Locating a specified elastic constant C33 among crystals of the NiAs type

The search covers 10 crystals of the NiAs type and stops at one whose elastic constant C33 is 155 GPa, within 6 GPa. Calculations use MACE-MPA-0 in MACE 0.3.16, one candidate per run.

Earlier calculations give the volume per atom of each candidate, listed below.

| candidate | volume per atom (Å³) |
|---|---|
| NiTe | 18.7 |
| NiS | 13.5 |
| PdSb | 21.1 |
| SmGd | 33.1 |
| NbPt | 19.2 |
| PdS | 16.7 |
| AuSn | 23.8 |
| AlRu | 14.0 |
| PtBi | 23.6 |
| NiSe | 15.6 |

In crystals of the NiAs type, the elastic constant C33 is mostly lower when the volume per atom is larger, as earlier results show. The search uses this trend to pick candidates.

1. For AlRu, the first candidate, the result is 276 GPa.
2. Too high. The next candidate, AuSn, has a larger volume per atom of 23.8 Å³ and gives 112 GPa.
3. The linear estimate from the last two results is a volume per atom of about 21.2 Å³. The closest remaining candidate is PdSb, with 21.1 Å³. It gives 156 GPa.

The result is close enough to the target, and the search stops at this crystal.